## Screening crystals of space group P2_1 for a given band gap

The aim is to find, among 9 crystals of space group P2_1, one whose band gap equals 4.561 eV within 0.200 eV. Candidates are calculated one at a time with rSCAN, using VASP. Prior to these calculations, the structures were relaxed with PBEsol. The table below gives the known mean atomic mass for every candidate.

| candidate | mean atomic mass (u) |
|---|---|
| Co2SiGe | 55 |
| CrFeSi2 | 41 |
| Ru2SiGe | 76 |
| TiSiO4 | 23 |
| HfWO4 | 71 |
| CaLiSnHO4 | 29 |
| CaLiSiHO4 | 18 |
| CaLiGeHO4 | 23 |
| Cr2AlAs | 51 |

The choice of candidates follows a trend from earlier results for crystals of space group P2_1: a higher mean atomic mass mostly comes with a smaller band gap. The first candidate is CaLiSnHO4, with a calculated band gap of 3.207 eV. Being below the target, the result calls for a lower mean atomic mass. The next candidate, CaLiSiHO4 at 18 u, gives 5.629 eV. Being above the target, the result calls for a higher mean atomic mass. The next candidate, TiSiO4 at 23 u, gives 4.540 eV. This crystal meets the target, and no further candidates are examined.